The question was which biaxial strain in the (0001) plane brings the band gap of WS2 (P6_3/mmc) to 0.838 eV, give or take 0.005 eV. I answered it with LDA runs in GPAW. All crystal structures come from an earlier relaxation with PBE+D3(BJ). We can only run it at -1.5, 0, +1.5 and +3 %.

The starting point was 0 %, which gave 0.824 eV.

The value was too low. With one point I didn't know the direction, so I tried +1.5 %. That gave 0.812 eV.

A linear estimate from the last two runs puts the target near -1.8 %. I used -1.5 %, the closest setting available. The result was 0.851 eV.

I could not reach 0.838 eV. The neighbouring settings -1.5 % and 0 % bracket it, but both results are outside the tolerance. -1.5 % is closest, with 0.851 eV. A straight line between them crosses the target near -0.8 %.